Searching crystals that contain arsenic for a crystal of given density

Among 11 crystals that contain arsenic, find one with a density of 4.015 g/cm³ (tolerance 0.060 g/cm³). Calculations: PBEsol in the unnamed code, one candidate per run. The mean atomic mass is already known for each candidate:

| candidate | mean atomic mass (u) |
|---|---|
| Sn6As3P (R-3m) | 96.8 |
| ScAlIn4As2N4 (P3m1) | 61.4 |
| Al2In2AsP3 (Amm2) | 56.4 |
| Ga6SbAs2P3 (Cm) | 65.2 |
| Zn2AsHO5 (P-1) | 31.9 |
| GaIn4AsP4 (R3m) | 72.8 |
| In5AsP3N (R3m) | 75.6 |
| Al3Ga2As5 (R3m) | 59.5 |
| Al3Ga3SbAs5 (P3m1) | 65.5 |
| Sc2Ga2As3N (I4/mmm) | 58.5 |
| LiAsP3HO10 (C2) | 21.0 |

Going by past results for crystals that contain arsenic, those with a higher mean atomic mass mostly show a higher density, and the candidate is chosen accordingly.

The first candidate is LiAsP3HO10, with a density of 2.108 g/cm³. Too low. A higher mean atomic mass should help, so the next candidate is Al3Ga2As5, with a mean atomic mass of 59.5 u. It gives 4.338 g/cm³. Linear estimate: the target sits at a mean atomic mass near 53.9 u. Of the remaining candidates, Al2In2AsP3 (56.4 u) is closest, giving 4.012 g/cm³. That is the one, so no further candidates need to be checked.